**Selection by minimum direct gap within crystals that contain zirconium**

The task is to identify, among 15 crystals that contain zirconium, one with a minimum direct gap of 0.702 eV within 0.050 eV. Calculations with PBE in GPAW are carried out for one candidate at a time. The structures used here were relaxed beforehand with PBE+D3(BJ).

Each candidate's mean atomic mass, known beforehand, is given in the following table.

```json
[
  {"candidate": "ZrHf3Se4S4 (P3m1)", "mean atomic mass (u)": 89.23},
  {"candidate": "ZrCl4 (P2/c)", "mean atomic mass (u)": 46.60},
  {"candidate": "ZrHf3Se8 (P2/m)", "mean atomic mass (u)": 104.87},
  {"candidate": "ZrS2 (CdI2 type)", "mean atomic mass (u)": 51.78},
  {"candidate": "ZrHfSnSe6 (P3m1)", "mean atomic mass (u)": 95.81},
  {"candidate": "Zr2SiGeO8 (Pmm2)", "mean atomic mass (u)": 34.26},
  {"candidate": "ZrHf2Se6 (P-3m1)", "mean atomic mass (u)": 102.45},
  {"candidate": "ZrHfSnS6 (P3m1)", "mean atomic mass (u)": 64.53},
  {"candidate": "ZrHf2Se5S (P3m1)", "mean atomic mass (u)": 97.24},
  {"candidate": "ZrPtS4 (P3m1)", "mean atomic mass (u)": 69.09},
  {"candidate": "ZrTiN2Cl2 (Pmm2)", "mean atomic mass (u)": 39.67},
  {"candidate": "ZrHfSe2S2 (Cm)", "mean atomic mass (u)": 81.96},
  {"candidate": "ZrSnS4 (P-3m1)", "mean atomic mass (u)": 56.36},
  {"candidate": "ZrHfSe3S (P3m1)", "mean atomic mass (u)": 89.78},
  {"candidate": "ZrSn3Se4S4 (P3m1)", "mean atomic mass (u)": 74.29}
]
```

Within crystals that contain zirconium, earlier results suggest that the minimum direct gap is mostly smaller where the mean atomic mass is higher. The candidates are chosen with this in mind.

The search started from ZrPtS4, for which the calculated minimum direct gap is 1.150 eV. Since the value exceeds the target, the next candidate was chosen with a higher mean atomic mass. This is ZrHfSe2S2, at 81.96 u, and the result was 0.450 eV. A straight line through the last two results places the target at a mean atomic mass of about 77.33 u. Of the remaining candidates, ZrSn3Se4S4 comes nearest, at 74.29 u, and it gave 0.898 eV. After three runs, the search is closed without a suitable crystal. The results obtained, read together with the guiding rule, place the required mean atomic mass between 74.29 u and 81.96 u. No untried candidate lies within these bounds. The nearest value recorded was 0.898 eV, for ZrSn3Se4S4.